Which of the crystals of space group I-42d has the band gap we want?

The question is which of 12 crystals of space group I-42d has a band gap of 1.360 eV, to within 0.080 eV. To answer it, we calculate the band gap candidate by candidate, using LAK in VASP.

Here is the volume per atom for each candidate, as found in earlier calculations:

\begin{tabular}{lr}
\hline
candidate & volume per atom (Å³) \\
\hline
LiBS2 & 14.953 \\
MgGeAs2 & 25.573 \\
SiGe2Pb & 27.377 \\
CdSnP2 & 26.687 \\
AlAuTe2 & 31.462 \\
MgGeP2 & 22.499 \\
ZnGeAs2 & 23.754 \\
CdSiAs2 & 25.112 \\
GaAuTe2 & 31.871 \\
SiGe2Sn & 25.937 \\
CdPbP2 & 28.501 \\
SiPbP2 & 23.946 \\
\hline
\end{tabular}

Here is a helpful pattern from earlier results: among crystals of space group I-42d, the band gap mostly falls as the volume per atom rises. So we let the volume per atom guide our choice. For GaAuTe2, the first one we try, the band gap is 0.000 eV. The value is below the target. We move to a smaller volume per atom and pick MgGeAs2, with 25.573 Å³, which gives 1.323 eV. This crystal matches the target of 1.360 eV, so we are done after two runs.